Selection of a crystal by shear modulus from crystals that contain aluminium

Which of 12 crystals that contain aluminium has a shear modulus of 159.89 GPa, within 5.00 GPa, is determined with PET-OMAD-S in UPET 0.3.1, the shear modulus being calculated for one candidate at a time. The formation energy of each candidate is known from earlier calculations and is listed below.

| candidate | structure | formation energy (eV/atom) |
|---|---|---|
| AlGaPN | Cm | -0.5577 |
| Al6PN5 | P31m | -1.2228 |
| Al2Ga2SbP3 | P3m1 | -0.3219 |
| InAlN2 | P4/nmm | -0.4426 |
| Al2Ag2Se3S | C2 | -0.6142 |
| AlInSbAs | Pmm2 | -0.1746 |
| AlBAsN | R3m | -0.6110 |
| Sc3AlN4 | Pm-3m | -1.8031 |
| Al3Ga3SbAs3P2 | Cm | -0.3507 |
| Al3RhRu2 | P-3m1 | -0.8154 |
| Y2ScAlN4 | R-3m | -1.6690 |
| Al2Ga4SbAs5 | Cm | -0.2979 |

It is known from earlier results for crystals that contain aluminium that the shear modulus is mostly lower when the formation energy is higher. The search is directed accordingly.

As the first candidate, AlGaPN is calculated, and its shear modulus comes out as 59.11 GPa. As the value is too low, Sc3AlN4 is calculated next, its formation energy being lower at -1.8031 eV/atom. The result is 167.24 GPa. The last two results, joined by a straight line, suggest a formation energy of about -1.7184 eV/atom. Among those left, Y2ScAlN4 (-1.6690 eV/atom) is closest, and it gives 107.13 GPa. From the results so far and the rule that guided the search, the wanted crystal is expected to have a formation energy between -1.8031 eV/atom and -1.6690 eV/atom. No untried candidate falls in this range, so the search is ended here. The closest result was obtained for Sc3AlN4, with 167.24 GPa.